## A crystal with the wanted formation energy among crystals that contain bismuth

I search 9 crystals that contain bismuth for a formation energy of -1.27 eV/atom, within 0.05 eV/atom. Each candidate gets its own PBEsol calculation in GPAW. For each candidate, the mean atomic mass is already known. The table gives it.

```
candidate             mean atomic mass (u)
ZnSnBiP (I2_12_12_1)                 106.0
Bi3Sb (Fm-3m)                        187.2
PdBi2 (P31m)                         174.8
BiAs3Te4Se2 (Imm2)                   110.2
Ta2BiPTe4O4 (Cm)                      98.0
AuPdSn6Bi2 (P2)                      143.4
Ge4Bi3SbSe10 (Pm)                    101.6
Ba2Ca2BiPS (I4mm)                     89.5
Ni6Bi5Sb (R32)                       126.6
```

I let earlier results for crystals that contain bismuth guide the choice. In those, the formation energy is mostly higher where the mean atomic mass is higher.

First comes Ge4Bi3SbSe10. Its formation energy is -0.24 eV/atom. That is too high, so I take a crystal with a lower mean atomic mass next: Ba2Ca2BiPS, whose mean atomic mass is 89.5 u. It gives -1.28 eV/atom. This lies within the tolerance, so the search ends with this crystal after two runs.